We looked for a maximum zone-centre phonon frequency without LO shift of 509.0 cm⁻¹, within 20.0 cm⁻¹, among 9 crystals that contain tantalum. One candidate at a time was calculated with PBEsol in the unnamed plane-wave code. The mean atomic mass of each candidate is already known and is listed below.

```
candidate       structure  mean atomic mass (u)
Zr2TaNbN4           P-6m2                    64
TiTaN2              P-3m1                    64
TaAlO4               C2/c                    45
TaNbSb2              Imm2                   129
TaMo            CsCl type                   138
TaAlCu               Imma                    90
TiTaCu2           Heusler                    89
Sr3TaIn3Si2O14       P321                    46
Sr4TaRhO8            C2/m                    54
```

Earlier results for crystals that contain tantalum show that those with a higher mean atomic mass mostly have a lower maximum zone-centre phonon frequency without LO shift. This trend guides the choice of candidates.

1. The first calculation, for TaAlO4, gave 800.9 cm⁻¹.
2. Since the value was above the target, we chose a crystal with a higher mean atomic mass. The choice was TaAlCu, at 90 u, which gave 515.1 cm⁻¹.

It is therefore the crystal that was looked for. The search required two runs.